## Finding the share of Ge replaced by C at which Ge (diamond) reaches a target lattice parameter a

Which share of Ge replaced by C gives Ge (diamond) a lattice parameter a of 3.905 Å, allowing 0.100 Å? The answer comes from calculations with r2SCAN, run in VASP 6.6.1. Runs can only be done at 0, 37.5, 50, 87.5 and 100 %. Nothing in between is available.

The search begins at 100 %, with a result of 3.562 Å. Run 1 was at an end of the available range. The value was too low. The search continues on the one remaining side. Setting 50 % gives 4.588 Å. Joining the last two results by a straight line gives about 83 % for the target. At 87.5 %, the nearest setting, the result is 3.864 Å. This meets the tolerance, which ends the search after three runs.